The aim here is a band gap of 1.74 eV for Mo3Se2S4 (single layer), to within 0.02 eV, by adjusting the biaxial strain in its plane. Each trial is a calculation with r2SCAN in the unnamed plane-wave code. It helps to keep in mind that the calculations cover just -1, -0.5, 0, +0.5 and +1 %, and nothing beyond these settings.

At +0.5 %, the starting point, the result is 1.50 eV. Since the result lies below the target and one run says nothing about the trend, a second run follows at +1 %. The result is 1.39 eV.

Following a straight line through the latest two runs leads to roughly -0.59 %. At -0.5 %, the closest setting, the value is 1.73 eV. This result is within the tolerance, which brings the search to an end.